Calculations with PBE in GPAW 26.7.0 were run to find the biaxial strain in the (001) plane that brought the band gap of Ge2CSO (Cc) to 1.584 eV within 0.010 eV. Runs were possible only at -1.5, -0.75, 0, +0.75 and +1.5 %.

Run one was done at +0.75 % and gave 1.412 eV. The first value was below the target. A probe at -0.75 % was made next and yielded 1.533 eV. By linear estimate from the two latest runs, the target lay near -1.38 %. The next run used -1.5 % and gave 1.581 eV. The tolerance was met, and the search ended here.